## Determination of the biaxial strain in the (010) plane at which MnCdSe2 (Cm) attains a target in-plane stress

Calculations with PBEsol in VASP were used to find the biaxial strain in the (010) plane that brings the in-plane stress of MnCdSe2 (Cm) to -0.480 GPa within 0.100 GPa. Within this data set, the setting takes the values -1.6, -0.8, +0.8 and +1.6 % only.

The search starts at +0.8 %, with a result of 0.520 GPa.

It is known that more stretching needs more tensile stress. As the value so far is too high, the next run used -1.6 % and yielded -0.951 GPa.

The last two results, connected by a straight line, meet the target at about -0.83 %. At -0.8 %, the closest available setting, the result is -0.491 GPa.

With this result inside the tolerance, the search is complete. It required three runs.